A target density among crystals of space group Pmm2

Candidates: 12 crystals of space group Pmm2. Target density: 7.95 g/cm³, within 0.20 g/cm³. Method: PBE+D3(BJ) in VASP 6.6.1, one candidate at a time. Below, each candidate appears with its known mean atomic mass.

| candidate | mean atomic mass (u) |
|---|---|
| Al2Ga3B3N8 | 25 |
| ZrTiN2Cl2 | 40 |
| WMo3S8 | 61 |
| InAuSeS | 106 |
| Ta2ReWS8 | 82 |
| ZrGe2SnS8 | 51 |
| CdHg3I3Br5 | 125 |
| CdSn3O4 | 67 |
| SrHgPBr | 100 |
| MgSnO2 | 44 |
| W3MoS8 | 75 |
| BNO2 | 14 |

Earlier results cover crystals of space group Pmm2. In these, the density is mostly higher where the mean atomic mass is higher. The search uses this as a guide.

First up: MgSnO2, with a calculated density of 4.47 g/cm³. That is too low. The next candidate has a higher mean atomic mass: InAuSeS, at 106 u. It gives 7.84 g/cm³. The result matches 7.95 g/cm³. This crystal is the answer.